We search among 13 zinc-doped crystals for one with a substitution energy of 1.190 eV within 0.200 eV, computing one candidate after the other with PBEsol in VASP.

Earlier calculations supply the change in volume per atom for all candidates. We list them in the table below.

\begin{tabular}{lrrr}
\hline
candidate & crystal structure & defect & change in volume (\%) \\
\hline
CaMg3 & Fm-3m & Zn-doped, cell of 32 atoms & -1.7 \\
Li6Tl5Cd & P3m1 & Zn-doped, cell of 36 atoms & -1.8 \\
LiTiO2 & R-3m & Zn-doped, cell of 28 atoms & 1.3 \\
TiNbAl2Ru4 & P4/mmm & Zn-doped, cell of 32 atoms & 0.0 \\
AlIn5As4P2 & Pmm2 & Zn-doped, cell of 24 atoms & -2.2 \\
Al2In3AsP4 & Cm & Zn-doped, cell of 30 atoms & -1.7 \\
ScAlO3 & R32 & Zn-doped, cell of 40 atoms & 1.3 \\
Al3GaBiAs3 & R3m & Zn-doped, cell of 32 atoms & -0.7 \\
AlCuO2 & R-3m & Zn-doped, cell of 28 atoms & 1.1 \\
Al2In2PN3 & Pmm2 & Zn-doped, cell of 32 atoms & -0.1 \\
Al2GaBSb4 & P3m1 & Zn-doped, cell of 32 atoms & -0.9 \\
AlFe3 & Fm-3m & Zn-doped, cell of 32 atoms & 0.1 \\
AlN & wurtzite & Zn-doped, cell of 48 atoms & 0.6 \\
\hline
\end{tabular}

We let earlier results guide the choice: for zinc-doped crystals, the substitution energy is mostly higher where the change in volume per atom is larger.

The search begins with Zn-doped Al3GaBiAs3 and obtains 0.092 eV. The value lies below the target, so the next candidate has a larger change in volume per atom: Zn-doped TiNbAl2Ru4 at 0.0 %, giving 1.736 eV. A linear estimate from the last two results suggests a change in volume per atom of roughly −0.2 %. The closest remaining candidate is Zn-doped Al2In2PN3 (−0.1 %), which yields 1.264 eV. The result satisfies the target 1.190 eV, so the search ends here. It takes three runs.